**ZnO (wurtzite): adjusting share of Zn replaced by Cd to reach a set longitudinal speed of sound**

Task: find the share of Zn replaced by Cd at which the longitudinal speed of sound of ZnO (wurtzite) reaches 4.7 km/s, within 0.1 km/s. Calculations with r2SCAN in the unnamed code answer this. Runs are possible only at 0, 33.3, 50, 83.3 and 100 %.

The first run, at 50 %, gives 5.1 km/s. Too high so far. With a single point the direction is unknown, so 33.3 % is tried next, giving 5.4 km/s. By a linear estimate, the target lies near 72 %. The next run uses the nearest setting, 83.3 %, and returns 4.6 km/s. Close enough to 4.7 km/s. The search stops after three runs.

All runs described above are listed below in the order they were made.

| share replaced (%) | longitudinal speed of sound (km/s) |
|---|---|
| 50 | 5.1 |
| 33.3 | 5.4 |
| 83.3 | 4.6 |